The question addressed here is at which strain along [110] under uniaxial stress the volume per atom of BN (zinc blende) comes to 5.80 Å³ within 0.01 Å³. Calculations with PBEsol in Quantum ESPRESSO 7.5 provide the answer. Calculations are available only at the settings -3, -1.5, 0, +1.5 and +3 %.

The first run, at 0 %, gives 5.87 Å³. The value obtained so far is too high. Since stretching a crystal usually gives it more volume, the next run uses -1.5 %, which gives 5.80 Å³. This is within the tolerance, and the search ends after two runs.